Finding the biaxial strain in the (001) plane at which NiF2 (P4_2/mnm) reaches the wanted in-plane stress

The question was what biaxial strain in the (001) plane brings the in-plane stress of NiF2 (P4_2/mnm) to −2.750 GPa, give or take 0.300 GPa. I searched for the answer with PET-OMat-S in UPET 0.3.1. Of all the settings, only -1.6, -0.8, +0.8 and +1.6 % are open to me for runs.

My first run, at +1.6 %, gave 2.609 GPa. The last result was too high, and since more stretching needs more tensile stress, −0.8 % was the sensible next setting. That run gave −1.409 GPa. A linear estimate from the two latest runs gives about −1.60 %. The nearest available setting is −1.6 %, and there the result was −2.858 GPa. That falls within the tolerance, so I did not need further runs. It took three runs in all.